It is to be determined which of 10 crystals of two elements reaches an effective electron mass of 0.7 mₑ, with a tolerance of 0.1 mₑ. The calculations are run one candidate at a time in GPAW 26.7.0, with PBEsol+D3(BJ). From earlier calculations, the following values of band gap are available for the candidates:

| candidate | band gap (eV) |
|---|---|
| Al2S3 (R3) | 1.84 |
| B6O (R-3m) | 1.88 |
| SrF2 (fluorite) | 6.98 |
| BaCl2 (Pnma) | 4.76 |
| GeO2 (P3_121) | 3.20 |
| AlP (zinc blende) | 1.41 |
| GaN (wurtzite) | 1.84 |
| ZnTe (zinc blende) | 1.44 |
| AlN (wurtzite) | 4.20 |
| Al2Te3 (R3) | 0.59 |

The candidates were chosen with the help of a trend seen in earlier results for crystals of two elements: where the band gap is larger, the effective electron mass is mostly larger as well.

A first calculation for GeO2 yields 0.4 mₑ. The value lies below the target, and a candidate with a larger band gap is taken: BaCl2 (4.76 eV), which gives 0.7 mₑ. Since the result lies within the tolerance of the target, the search among the crystals is ended here, after two runs.